Which of these 14 crystals that contain antimony has a maximum zone-centre phonon frequency without LO shift of 362.8 cm⁻¹, give or take 20.0 cm⁻¹? One candidate at a time, PET-OMat-S calculations in UPET 0.3.1 answer that.

Each candidate's mean atomic mass is already available and listed here.

| candidate | structure | mean atomic mass (u) |
|---|---|---|
| Ni4Sn2BiSb | I4/mmm | 100 |
| OsSb2 | Pnnm | 145 |
| Al2Ga2SbN3 | Pm | 45 |
| BiSb3Te4Se2 | Cm | 124 |
| Al3InSbAs2P | Amm2 | 62 |
| Ag3Au3Sb2 | R3m | 145 |
| BiSb | P4/mmm | 165 |
| B4SbAsP2 | R3m | 38 |
| AlIn2SbAs2 | I-4m2 | 88 |
| GaAlSb2 | P-4m2 | 85 |
| In6Sb5N | P-4m2 | 109 |
| AlBSbAs | R3m | 59 |
| Ca6BiSbN2 | Fm-3m | 60 |
| Ga2In2SbAs2P | Pmm2 | 84 |

To pick the next candidate, it helps that earlier results for crystals that contain antimony show the maximum zone-centre phonon frequency without LO shift mostly falling as the mean atomic mass rises: a higher mean atomic mass tends to mean a lower maximum zone-centre phonon frequency without LO shift.

I began with B4SbAsP2 and got a maximum zone-centre phonon frequency without LO shift of 771.5 cm⁻¹. To bring the value down, In6Sb5N is next, as its mean atomic mass is higher (109 u). The result is 283.5 cm⁻¹. From a linear estimate, the target should be near a mean atomic mass of 97 u. Among the remaining crystals, Ni4Sn2BiSb (100 u) is closest and gives 203.0 cm⁻¹. Against expectation, Ni4Sn2BiSb lands further from the target, which shows that mean atomic mass isn't the only factor. To bring the value up, Al3InSbAs2P is next, as its mean atomic mass is lower (62 u). The result is 359.2 cm⁻¹. This crystal matches 362.8 cm⁻¹ within tolerance, which ends the search.